I looked for one of 9 crystals that contain calcium with a maximum zone-centre phonon frequency without LO shift of 646.57 cm⁻¹ within 20.00 cm⁻¹, calculating the candidates one by one with PET-MAD-S 1.6 in UPET.

For guidance, the table below gives the known mean atomic mass of each candidate.

```
candidate    structure  mean atomic mass (u)
Ca3PbO           Pm-3m                 68.69
CaTiMoO6          P312                 31.10
CaCdSn2           Amm2                 97.48
CaHgCl3            R3c                 69.40
CaAlGaSe4          I-4                 64.67
Ca3Hf3Pb2C2      P-4m2                109.41
CaNi2P2         I4/mmm                 43.88
CaGa2Sb2          R-3m                 84.61
CaHfN2            R-3m                 61.65
```

Earlier results for crystals that contain calcium show that those with a higher mean atomic mass mostly have a lower maximum zone-centre phonon frequency without LO shift, and I used that to guide the choice.

The first candidate was CaTiMoO6, with a maximum zone-centre phonon frequency without LO shift of 762.46 cm⁻¹. With the result too high, I turned to CaHfN2, which has a higher mean atomic mass (61.65 u), and obtained 636.49 cm⁻¹. So this is the crystal in question, and the search ended after two runs.